Goal: find among 13 crystals of space group P-3m1 that contain phosphorus a crystal whose maximum zone-centre phonon frequency without LO shift is 385.40 cm⁻¹, within 10.00 cm⁻¹. Each candidate was calculated separately with MACE-MPA-0 in MACE 0.3.16. The bulk modulus of each candidate was already known from earlier calculations and is listed below.

```
candidate   bulk modulus (GPa)
TaNb2P3                  157.9
Ta3Nb3P4C2               171.3
MgZn2P2                   76.5
Cr2PdRuP4                172.2
VMnP2                    154.7
Y2PTe2Se                  63.6
HfMoP2                   194.6
FeMoP2                   218.6
Ti4Al2PC                 133.9
Na3Bi2PS6                 40.9
Y2PTe2O                   74.9
CoMoP2                   229.1
NbMnP2                   147.9
```

Earlier results for crystals of space group P-3m1 that contain phosphorus showed that those with a higher bulk modulus mostly have a higher maximum zone-centre phonon frequency without LO shift. This guided the choice of candidates. The first candidate was NbMnP2, and its maximum zone-centre phonon frequency without LO shift came out as 324.43 cm⁻¹. Since the result was too low, we chose HfMoP2, with a higher bulk modulus (194.6 GPa). Its result was 380.80 cm⁻¹. The result was within the tolerance, and the search ended with this crystal.